Here is the search for a density of 18.8 g/cm³, within 0.2 g/cm³, among 9 crystals of space group P4/mmm that contain iridium. The density was calculated for one candidate at a time, with PBE in VASP.

The mean atomic mass of each candidate, which was already available, is shown in the table that follows.

| candidate | mean atomic mass (u) |
|---|---|
| IrSi4Ge2 | 64.26 |
| TiIrSi4 | 58.74 |
| SmIrF | 120.53 |
| KZn5Ir | 79.75 |
| Al3GaIr | 68.58 |
| GdIrF | 122.82 |
| Ir | 192.22 |
| Rb2Ir | 121.05 |
| Be2Ir | 70.08 |

Within crystals of space group P4/mmm that contain iridium, earlier results point to a higher density for those with a higher mean atomic mass in most cases, so I used that as a guide.

The first candidate was KZn5Ir, with a density of 5.9 g/cm³. That is too low, so the next candidate had a higher mean atomic mass: Ir, at 192.22 u. It gave 18.7 g/cm³. This crystal fits the target, so no further candidates needed checking.